In2Cd3GeO8 (Cm): adjusting biaxial strain in the (001) plane to reach a target band gap

At which biaxial strain in the (001) plane does the band gap of In2Cd3GeO8 (Cm) reach 0.24 eV, within 0.01 eV? We answer this with PBE calculations in Quantum ESPRESSO. Only the settings 0, +0.75, +1.5 and +2.25 % are available, so the search is limited to these values.

First setting: 0 %. Result: 0.34 eV. The value from the first run, made at the extreme setting, is too high. With only one direction left, we take +0.75 % next. The result is 0.30 eV. The last step went the right way but not far enough, so we go further, to +2.25 %. It gives 0.18 eV. A linear estimate based on the last two runs gives +1.50 %. Next is +1.5 %, the closest available setting, with a result of 0.24 eV. This meets the target of 0.24 eV within the tolerance. The search is complete.

The table below lists all runs described above, in the order in which they were made.

| strain (%) | band gap (eV) |
|---|---|
| 0 | 0.34 |
| 0.75 | 0.30 |
| 2.25 | 0.18 |
| 1.5 | 0.24 |